At what strain along [001] under uniaxial stress does the volume per atom of MnCoNi3Pd3 (P-4m2) reach 13.00 Å³, within 0.01 Å³? This is determined by calculations with SevenNet-l3i5 in SevenNet. Calculations are possible at -2, -1, 0, +1 and +2 % and at no other settings.

The initial run at 0 % gives a value of 12.94 Å³. It is known that stretching a crystal usually gives it more volume. With the current value too low, this points to +1 % as the next setting, which gives 12.96 Å³. A straight line through the last two runs reaches the target at about +3.0 %. The nearest setting available is +2 %, which gives 12.99 Å³. The result lies within the tolerance of the target value, so the search is complete after three runs.